We search for the share of Sr replaced by Ca that brings the volume per atom of Sr2AsH (P4/mmm) to 23.61 Å³ within 0.20 Å³, using PBE in CP2K. The available runs cover 0, 25, 50, 75 and 100 % and no settings in between.

We start at 100 % and obtain 22.38 Å³. The search opens at the extreme end of the range, and the result there is too low. That leaves settings on one side only. We run 75 % next and obtain 23.62 Å³.

This lies within the tolerance around the target of 23.61 Å³, so the search stops after two runs. Interpolating the results gives about 75.2 % for exactly 23.61 Å³.